# Locating a specified minimum direct gap among crystals of three elements

The task is to find which of 9 crystals of three elements has a minimum direct gap of 0.764 eV, within 0.100 eV. The minimum direct gap is calculated for one candidate at a time with WC in PySCF. A prior relaxation with PBEsol provided the crystal structures for these calculations.

The mean atomic mass of each candidate is already known and is listed below.

```
candidate         structure  mean atomic mass (u)
Rb2IBr               P4/mmm                  94.4
SrHfO3     cubic perovskite                  62.8
InTl2I3                Cmmm                 150.7
Pb2TeSe                P3m1                 155.2
Si2GeO6                C222                  25.0
LuAlO3                 P3m1                  50.0
CaZrO3     cubic perovskite                  35.9
Zn2TeSe                P3m1                  84.3
Al3Sb2As               P3m1                  66.6
```

The choice of candidate follows a trend from earlier results for crystals of three elements: where the mean atomic mass is higher, the minimum direct gap is mostly smaller.

The search starts with Si2GeO6, which gives 4.932 eV.

The result is too high, so the next candidate has a higher mean atomic mass: InTl2I3, with 150.7 u. It gives 1.178 eV.

The result lies above the target. Next is Pb2TeSe, whose mean atomic mass of 155.2 u is higher, and the calculation gives 0.798 eV.

With this value inside the tolerance, the crystal is the one sought, and the workflow finishes after three runs.